Which of 12 crystals that contain rhodium has a formation energy of −0.576 eV/atom, within 0.070 eV/atom? To answer this, the formation energy of one candidate after another is calculated with PBE+U in VASP 6.6.1. For all candidates, the mean atomic mass is known in advance, as shown below.

| candidate | structure | mean atomic mass (u) |
|---|---|---|
| Ba3VRh2O9 | P6_3/mmc | 54.2 |
| NiRhF5 | Cmcm | 36.7 |
| GdGa8Cu2Rh2 | Fmmm | 80.6 |
| Gd2Rh9B6 | P6/mmm | 76.8 |
| Gd3Zn8Rh3 | Immm | 93.1 |
| La3EuAl14Rh2 | Imm2 | 57.6 |
| Eu4ErAl18Rh6 | F-43m | 64.8 |
| Eu2Ag7Rh3 | P2/m | 114.0 |
| MnAgRhF6 | P4_2nm | 42.2 |
| GdAgRh | Pnma | 122.7 |
| VRh2O6 | P4_2/mnm | 39.2 |
| Gd3Ga2Rh2 | Pbcm | 116.7 |

Previous work on crystals that contain rhodium indicates that a higher mean atomic mass usually accompanies a higher formation energy. This relation helps decide which candidate to try next.

1. The first calculation, for GdGa8Cu2Rh2, yields a formation energy of −0.393 eV/atom.
2. The value is above the target. The next candidate therefore has a lower mean atomic mass: Gd2Rh9B6, at 76.8 u, gives −0.632 eV/atom.

After two runs, the target is reached: Gd2Rh9B6 gives −0.632 eV/atom, close enough to −0.576 eV/atom.